We look for the biaxial strain in the (11-20) plane that brings the phonon-limited electron mobility at 300 K in the strained plane of InGaZnO4 (R3m) to 302 cm²/(V s), allowing a tolerance of 1 cm²/(V s). The calculations use r2SCAN in VASP. Mobilities combine HSE06 bands (VASP) with GGA electron–phonon couplings (Quantum ESPRESSO). Since calculations could be done at -3, -2, -1 and 0 % only, the question must be answered among these values.

A first calculation at -3 % yields 298 cm²/(V s).

-2 % comes next, because the first run sat at an extreme of the range and fell short. It gives 304 cm²/(V s).

The results for the adjacent settings -3 % and -2 % straddle 302 cm²/(V s), and neither is close enough. Of the two, -2 % is nearer, giving 304 cm²/(V s). Drawing a straight line between the two results, one would expect to reach the target at about -2.3 %.